**Screening crystals of space group Cm by maximum zone-centre phonon frequency without LO shift**

Which of 15 crystals of space group Cm had a maximum zone-centre phonon frequency without LO shift of 879.9 cm⁻¹, within 20.0 cm⁻¹? We calculated one candidate after another with PET-OMat-S in UPET 0.3.1.

The known mean atomic mass of all candidates is given below.

\begin{tabular}{lr}
\hline
candidate & mean atomic mass (u) \\
\hline
Ga3In3As2N4 & 63 \\
HfNb5C5 & 64 \\
Si10GeC & 30 \\
HfTaSi3Ge & 86 \\
Al5In3Sb4P2N2 & 66 \\
Ga5As2P3 & 59 \\
Cu4AgPt & 93 \\
TaCo3Cu2 & 81 \\
Al2Ni3Sb2 & 68 \\
AlGa5Sb6 & 92 \\
Ta4Co6CuRh & 104 \\
AlGa2InSb4 & 96 \\
Al5As2P3 & 38 \\
Si5GeC4 & 26 \\
TiTaNb2O8 & 45 \\
\hline
\end{tabular}

Earlier results for crystals of space group Cm showed that those with a higher mean atomic mass mostly had a lower maximum zone-centre phonon frequency without LO shift, and this guided the choice.

1. The search began with HfNb5C5, at 684.1 cm⁻¹.
2. Too low: the next choice was Al5As2P3, whose mean atomic mass was lower at 38 u. The result was 423.7 cm⁻¹.
3. The step to Al5As2P3 led away from the target, against expectation, so the mean atomic mass did not tell the whole story. The search continued. To bring the value up, we picked Si5GeC4, with a lower mean atomic mass of 26 u, and obtained 886.3 cm⁻¹.

This was the crystal being looked for, and the search ended there.